Search for a specified ionisation energy among films with (010) faces that contain nitrogen

Calculations with PBE in VASP are used to search 11 films with (010) faces that contain nitrogen for an ionisation energy of 3.69 eV, within 0.08 eV. One candidate is calculated at a time. The following table summarises the band gap of the candidates, taken from earlier calculations.

\begin{tabular}{lrrr}
\hline
candidate & crystal structure & film & band gap (eV) \\
\hline
Sc2BiN3(010) & Immm & 4.8 Å & 1.71 \\
Ga2InN3(010) & Cm & 10.0 Å & 0.82 \\
Sc4AlInN6(010) & Pmmn & 9.4 Å & 1.17 \\
MgGeN2(010) & Pna2\_1 & 6.7 Å & 1.94 \\
TaAlN2O(010) & Cc & 9.2 Å & 1.31 \\
Lu2YSc3In3N9(010) & – & 7 Å, Lu at the surface & 1.17 \\
YScAlInN4(010) & Cm & 8.8 Å & 1.31 \\
GaAlN2(010) & Pmc2\_1 & 16.5 Å & 2.17 \\
YSc3In3Bi2N9(010) & – & 7 Å, Bi at the surface & 0.64 \\
Sc3In2N5(010) & Immm & 9.2 Å & 1.27 \\
Lu2Sc3N5(010) & Immm & 6.9 Å & 0.22 \\
\hline
\end{tabular}

Within films with (010) faces that contain nitrogen, earlier results show a higher ionisation energy for most of those with a larger band gap. This serves as a guide in choosing among the candidates.

Starting with MgGeN2(010), the calculation yields an ionisation energy of 5.42 eV. Since the result exceeds the target, the next candidate should have a smaller band gap. This is Ga2InN3(010) (0.82 eV), which gives 5.27 eV. To lower the result, the next crystal has a smaller band gap: Lu2Sc3N5(010), at 0.22 eV. Its calculation gives 3.37 eV. To raise the result, the next crystal has a larger band gap: YSc3In3Bi2N9(010), at 0.64 eV. Its calculation gives 3.69 eV. The search concludes with YSc3In3Bi2N9(010), whose value of 3.69 eV is within tolerance of the target of 3.69 eV.